Calculations with r2SCAN+D4 in the unnamed code, done one candidate at a time, were used to find which of 12 crystals of three elements has a refractive index of 2.067, within 0.050. Structures were not relaxed at this level but taken from an r2SCAN relaxation.

Each candidate already has a calculated minimum direct gap from earlier work. These are the values:

| candidate | structure | minimum direct gap (eV) |
|---|---|---|
| BiBrO | Pnma | 3.31 |
| In2TeS | Pmn2_1 | 1.59 |
| MgZnO2 | P3m1 | 3.00 |
| CuPN2 | I-42d | 2.37 |
| Zn2SeS | R3m | 2.06 |
| AlAgO2 | R-3m | 3.38 |
| Mg5Zn2O7 | C2/m | 4.48 |
| NaMgF3 | Pnma | 8.05 |
| AlPO4 | I-4 | 6.50 |
| MgCd2Se3 | Cc | 1.74 |
| BeCd2Se3 | Cc | 1.78 |
| MgSiP2 | I-42d | 1.62 |

Among crystals of three elements, a larger minimum direct gap has mostly gone with a lower refractive index in earlier results, so the search uses that. AlPO4 first: 1.447. Below target, so the next candidate has a smaller minimum direct gap: Mg5Zn2O7 at 4.48 eV. It gives 1.853. A straight line through the last two results puts the target at a minimum direct gap of about 3.42 eV. The closest remaining candidate is AlAgO2 (3.38 eV), which gives 2.309. Result after three runs: no hit. Based on the values so far and the search rule, the crystal being sought should have a minimum direct gap between 3.38 eV and 4.48 eV, but none of the untried candidates falls in that range. Closest was Mg5Zn2O7 at 1.853.